Which of 14 crystals of space group I-42d has a band gap of 1.00 eV, to within 0.07 eV? Candidates are calculated one after another with PBEsol in GPAW 26.7.0. Relaxation of the crystal structures had been carried out beforehand with r2SCAN. The values of the mean atomic mass, known beforehand for all candidates, are given in the table below.

| candidate | mean atomic mass (u) |
|---|---|
| ZnSnAs2 | 83.48 |
| Ga2SnTe | 96.44 |
| SiSn3 | 96.05 |
| SiGe2Pb | 95.14 |
| ZnSnP2 | 61.51 |
| CuBSe2 | 58.07 |
| BeSiN2 | 16.28 |
| LiInSe2 | 69.93 |
| LiGaTe2 | 82.97 |
| GaAlP2 | 39.66 |
| AlAgSe2 | 73.20 |
| BeGeAs2 | 57.87 |
| ZnGeAs2 | 71.96 |
| AgGaS2 | 60.43 |

The search is guided by earlier results for crystals of space group I-42d: in these, a higher mean atomic mass is mostly accompanied by a smaller band gap.

The search begins with ZnSnAs2, for which the calculated band gap is 0.00 eV.

With the value too low, AgGaS2 is chosen next for its lower mean atomic mass of 60.43 u. The calculation returns 0.97 eV.

The deviation from the target is within the tolerance, which identifies this crystal as the one sought.